This section looks for the biaxial strain in the (001) plane at which the band gap of NaZnAs (P4/nmm) is 1.17 eV, within 0.01 eV. All runs use HSE06@PBE in GPAW 26.7.0. PBEsol was used beforehand to relax the crystal structures. The accessible settings are limited to 0, +0.75, +1.5 and +2.25 %, and no intermediate values can be run.

The first run, at +0.75 %, gives 1.26 eV. The result lies above the target, but one run cannot tell which way to move. At +1.5 %, the second run gives 1.17 eV. The search is complete, since this value is within the tolerance.